The question is which of 10 films that contain nitrogen has a band gap of 1.787 eV, within 0.070 eV. The band gap is calculated for one candidate at a time with PBE in VASP.

The candidates and their mean nearest-neighbour distances, as obtained in earlier calculations, are as follows:

```
candidate      crystal structure                   film  mean nearest-neighbour distance (Å)
ScB2N3(100)                 C2/m                  5.3 Å                                 1.59
VMoN2(11-20)               P-6m2                  7.1 Å                                 2.04
BN(10-10)               wurtzite                  8.8 Å                                 1.50
AlB2N3(100)                I-4m2                  8.2 Å                                 1.59
NaNO2(010)                  Imm2                  8.2 Å                                 1.56
Ba3BiN(10-10)           P6_3/mmc                 20.2 Å                                 2.92
TiNb2CN2(110)               I4mm                  6.6 Å                                 2.11
V2CN(110)                 P4/mmm                  6.2 Å                                 2.00
Ge3N4(0001)                    –  8 Å, N at the surface                                 1.81
HfMoN2(11-20)              P-6m2                  7.5 Å                                 2.11
```

The choice of candidates is guided by earlier results for films that contain nitrogen, in which a larger mean nearest-neighbour distance has mostly gone together with a smaller band gap.

1. First up is TiNb2CN2(110), with a result of 0.000 eV.
2. That is too low, so the next candidate should have a mean nearest-neighbour distance that is smaller: BN(10-10), with 1.50 Å. It gives 3.749 eV.
3. Drawing a straight line through the two most recent results suggests a mean nearest-neighbour distance near 1.82 Å, so the next candidate is Ge3N4(0001), with 1.81 Å, which yields 0.685 eV.
4. The result is too low, so a crystal whose mean nearest-neighbour distance is smaller comes next. That is ScB2N3(100) (1.59 Å), which gives 0.000 eV.
5. For ScB2N3(100) the value went the wrong way despite the rule of thumb, which shows that the mean nearest-neighbour distance alone does not decide the outcome. Even so, the search goes on. Being too low, this calls for a candidate with a mean nearest-neighbour distance that is smaller. NaNO2(010), at 1.56 Å, gives 1.791 eV.

This crystal fits the requirement, so no further candidates need to be checked.